The aim is to find the strain along [0001] under uniaxial stress at which the volume per atom of SiO2 (P3_221) reaches 12.284 Å³, to within 0.008 Å³. The volume per atom is calculated with LDA in Quantum ESPRESSO 7.5. Calculations are available only at the following settings: 0, +0.5, +1 and +1.5 %.

A first calculation at 0 % gives 12.130 Å³.

The next run uses +1 % and gives 12.231 Å³. This choice follows from the value so far being too low, since stretching a crystal usually gives it more volume.

A linear estimate based on the last two runs gives about +1.52 %. Taking the nearest available setting, +1.5 %, the result is 12.282 Å³.

That is within the tolerance: +1.5 % gives 12.282 Å³, and three runs were needed in all.